**Which of the crystals of space group R-3c has the wanted Debye temperature?**

The goal here is to find, among 13 crystals of space group R-3c, a crystal with a Debye temperature of 594.6 K, within 20.0 K. Each candidate is calculated separately with r2SCAN in the unnamed plane-wave code. Before the search begins, the mean atomic mass is known for every candidate. The table lists these values.

| candidate | mean atomic mass (u) |
|---|---|
| TaAgO3 | 67.4 |
| GaBO3 | 25.7 |
| Sc2O3 | 27.6 |
| Ga2S3 | 47.1 |
| Ga2O3 | 37.5 |
| Ni2CuSn3 | 89.5 |
| ScGaO3 | 32.5 |
| MnCO3 | 23.0 |
| Y2O3 | 45.2 |
| CdCO3 | 34.5 |
| AlInO3 | 38.0 |
| In2O3 | 55.5 |
| In2S3 | 65.2 |

Earlier results for crystals of space group R-3c show that those with a higher mean atomic mass mostly have a lower Debye temperature. We use this to guide the choice of the next candidate.

First, we calculate GaBO3. The result is 785.0 K. The value lies above the target. We therefore choose a crystal with a higher mean atomic mass, namely Ga2S3 (47.1 u), which gives 351.8 K. From a linear estimate, a mean atomic mass of about 35.1 u should hit the target. Of the remaining crystals, CdCO3 is closest at 34.5 u, and its result is 399.4 K. The value lies below the target. We therefore choose a crystal with a lower mean atomic mass, namely Sc2O3 (27.6 u), which gives 699.3 K. Drawing a straight line through the previous two points, the target should be near a mean atomic mass of 30.0 u. The nearest remaining candidate is ScGaO3, at 32.5 u, which gives 591.4 K. This result meets the tolerance, so this crystal is the one we wanted.